### Search among crystals that contain oxygen for a specified elastic constant C44

An elastic constant C44 of 107.6 GPa, to within 5.0 GPa, is sought among 12 crystals that contain oxygen. One candidate at a time is calculated with PBEsol in VASP. The volume per atom of each candidate is known from earlier calculations and is listed in the following table.

| candidate | structure | volume per atom (Å³) |
|---|---|---|
| HgAs2O6 | P-31m | 11.61 |
| Sr2TiNbO6 | P4/mmm | 12.43 |
| MgAl2O4 | spinel | 9.51 |
| BaTi2SnO6 | P4/mmm | 12.27 |
| Ba2ZrPdO6 | Fm-3m | 13.45 |
| AlGaO3 | R3c | 9.11 |
| SrGe2PbO6 | Fm-3m | 11.20 |
| Ca2AlSbO6 | Fm-3m | 11.23 |
| Th2ZrO6 | P-3m1 | 13.19 |
| Ba2ZrSnO6 | Fm-3m | 14.30 |
| SrCrO4 | I4_1/amd | 15.29 |
| CdHgO2 | R-3m | 16.45 |

The choice is guided by earlier results for crystals that contain oxygen, in which the elastic constant C44 is mostly lower where the volume per atom is larger.

For Ba2ZrPdO6, the first candidate, an elastic constant C44 of 81.8 GPa is calculated. Too low a value calls for a smaller volume per atom, and BaTi2SnO6, with 12.27 Å³, is calculated next, yielding 90.8 GPa. A straight line through the last two results puts the target at a volume per atom of about 10.07 Å³. Of the remaining candidates, MgAl2O4 comes nearest (9.51 Å³) and gives 142.1 GPa. A straight line through the last two results puts the target at a volume per atom of about 11.37 Å³. Of the candidates left, Ca2AlSbO6 comes nearest, at 11.23 Å³. It gives 105.2 GPa. The search is ended here, since this crystal is the one sought. It was found after four runs.